Target minimum direct gap in crystals that contain copper

Goal: find, among 9 crystals that contain copper, a crystal whose minimum direct gap is within 0.04 eV of 1.75 eV. The minimum direct gap of each candidate is calculated separately with PBE+D3 in CP2K. Before the property calculations, each structure was relaxed with PBEsol. Known values of mean atomic mass for all candidates:

| candidate | structure | mean atomic mass (u) |
|---|---|---|
| AlInCu2O4 | P-3m1 | 41.61 |
| Rb2CuSbCl6 | P-3m1 | 56.89 |
| Cu2O | R-3m | 47.70 |
| Rb2CuBiCl6 | P-3m1 | 65.62 |
| Cs6CuAuO2 | P-6m2 | 109.00 |
| Rb2CuAsCl6 | P-3m1 | 52.21 |
| Cu2S | Pn-3m | 53.05 |
| KCu3S2 | C2/m | 48.98 |
| K3Na3Cu6As4 | Cm | 54.20 |

For crystals that contain copper, earlier results indicate that the minimum direct gap is mostly larger where the mean atomic mass is higher. The choice of candidates follows this trend.

1. Candidate 1, Cu2O, yields 1.10 eV.
2. The result falls short of the target. Moving to a higher mean atomic mass, we take Rb2CuBiCl6 (65.62 u), which gives 1.93 eV.
3. A linear estimate from the last two results points to a mean atomic mass near 61.73 u. The closest remaining candidate is Rb2CuSbCl6, at 56.89 u, with 1.74 eV.

This value matches the target of 1.75 eV within the tolerance, so the search ends with this crystal.